## Search for a specified minimum direct gap in crystals of space group Cm that contain sulfur

Which of 8 crystals of space group Cm that contain sulfur has a minimum direct gap of 1.32 eV, within 0.04 eV? We answer this by calculating the minimum direct gap of one candidate after another with r2SCAN in VASP. Values of formation energy for all candidates, known from earlier calculations, are collected in the table below.

| candidate | formation energy (eV/atom) |
|---|---|
| Zn2Pb3Se2S3 | −0.672 |
| In2Se2S | −0.688 |
| Li2HgSnSe3S | −0.824 |
| Au2HgSnSe3S | −0.174 |
| Ga2Se2S | −0.726 |
| Hg5PbSe3S3 | −0.243 |
| Zn4Te3S | −0.615 |
| Al2Se2S | −1.078 |

Earlier results for crystals of space group Cm that contain sulfur link a higher formation energy to a smaller minimum direct gap in most cases, and the candidates are chosen accordingly.

Hg5PbSe3S3 is calculated first and gives a minimum direct gap of 0.35 eV.

This is below the target, so a crystal with a lower formation energy is next: Li2HgSnSe3S, with −0.824 eV/atom. It gives 1.34 eV.

It is the crystal that was looked for, and the search ends here.